### Looking among crystals of space group P4/mmm for a set density

Which of 13 crystals of space group P4/mmm has a density of 4.19 g/cm³, to within 0.30 g/cm³? The density is calculated with AM05 in VASP, one candidate at a time.

The mean atomic mass of each candidate is already known and is listed below.

```json
[
  {"candidate": "TiRu2W", "mean atomic mass (u)": 108.5},
  {"candidate": "Ba2ZrHfO6", "mean atomic mass (u)": 64.0},
  {"candidate": "HfTi3", "mean atomic mass (u)": 80.5},
  {"candidate": "Ge2SeS", "mean atomic mass (u)": 64.1},
  {"candidate": "Al2NiRu", "mean atomic mass (u)": 53.4},
  {"candidate": "TiSnPb2O6", "mean atomic mass (u)": 67.7},
  {"candidate": "In2Cu", "mean atomic mass (u)": 97.7},
  {"candidate": "ZnNiRu2", "mean atomic mass (u)": 81.6},
  {"candidate": "SrMgO2", "mean atomic mass (u)": 36.0},
  {"candidate": "TiIn2MoO6", "mean atomic mass (u)": 46.9},
  {"candidate": "TiNbPb2O6", "mean atomic mass (u)": 65.1},
  {"candidate": "Al3Co2Ru", "mean atomic mass (u)": 50.0},
  {"candidate": "HfTaCN", "mean atomic mass (u)": 96.4}
]
```

Earlier results for crystals of space group P4/mmm show that those with a higher mean atomic mass mostly have a higher density. This guides the choice here, though the rule is drawn from crystals of space group P4/mmm only.

1. The first candidate is HfTaCN, with a density of 14.40 g/cm³.
2. Too high. The next candidate should have a lower mean atomic mass, so SrMgO2 (36.0 u) is tried. It gives 4.28 g/cm³.

The crystal matches the target of 4.19 g/cm³, so no further crystals need checking.